## Finding a target bulk modulus among crystals of four elements

Target bulk modulus: 182.92 GPa, within 7.00 GPa. Candidates: 12 crystals of four elements. Calculated one by one, PET-MAD-S 1.6+D3(BJ), UPET. Earlier calculations give the mean nearest-neighbour distance of each candidate. They are listed below.

| candidate | structure | mean nearest-neighbour distance (Å) |
|---|---|---|
| Al10GaBN12 | P1 | 1.8164 |
| Al3GaBiAs3 | R3m | 2.4771 |
| Hf2TiSnS8 | Cm | 2.4985 |
| Ga2In2TeSe3 | P3m1 | 2.6003 |
| In8Te3Se3S2 | Pm | 2.6427 |
| YScInN3 | Pmmm | 2.3091 |
| Bi4S4Br3Cl | Pm | 2.7344 |
| Al6Sb3As2P | Cm | 2.4757 |
| In4Te2SeS | Cm | 2.6998 |
| MgZn2CdSe4 | Pm | 2.4765 |
| YSc2AlN4 | R3m | 2.2109 |
| Al2CuAgSe4 | I-4 | 2.4207 |

We pick using a trend seen before in crystals of four elements. Those with a larger mean nearest-neighbour distance mostly have a lower bulk modulus. The trend is not assumed beyond crystals of four elements.

Al2CuAgSe4 first. Result: 64.01 GPa. Too low a result points to a smaller mean nearest-neighbour distance, and Al10GaBN12, at 1.8164 Å, is calculated next, yielding 209.62 GPa. Over target, so larger mean nearest-neighbour distance next. Candidate YSc2AlN4, mean nearest-neighbour distance 2.2109 Å. Result: 196.51 GPa. Too high. Next comes YScInN3, whose mean nearest-neighbour distance is larger at 2.3091 Å. Its result is 184.35 GPa. YScInN3 meets the target with 184.35 GPa. Done after four runs.